We next determine the biaxial strain in the (001) plane that gives Mg2ScGa3O8 (Cm) a band gap of 2.581 eV, within 0.007 eV, through a series of PBE calculations in Quantum ESPRESSO. Runs are available at -1.5, -0.75, 0, +0.75 and +1.5 % and at no other settings.

A first run at +1.5 % returns 2.468 eV. Because the first run was already at a limit of the range and came out too low, the remaining choices all fall on one side. 0 % was next in line and produced 2.548 eV. From a straight line through the last pair of results, the target should be reached near -0.62 %. The nearest setting available to us is -0.75 %, and it yields 2.583 eV. This meets the target of 2.581 eV within the tolerance, which concludes the search.